Problem: at which biaxial strain in the (001) plane does the minimum direct gap of Sn3Se2S4 (Cm) reach 0.91 eV, to within 0.01 eV? We answer this with PBE+D3(BJ) calculations in VASP 6.6.1. Keep in mind that calculations are available only at -2.25, -1.5, -0.75 and 0 %, so the answer has to be one of these settings.

Starting at 0 %, we find 1.04 eV. Result of the first run, at an extreme setting: too high. Settings on one side are therefore excluded, and -1.5 % is run next. It gives 0.97 eV. A linear estimate from the last two points puts the target near -2.79 %. We take the closest setting, -2.25 %, and obtain 0.91 eV. That is within the tolerance, which ends the search after three runs.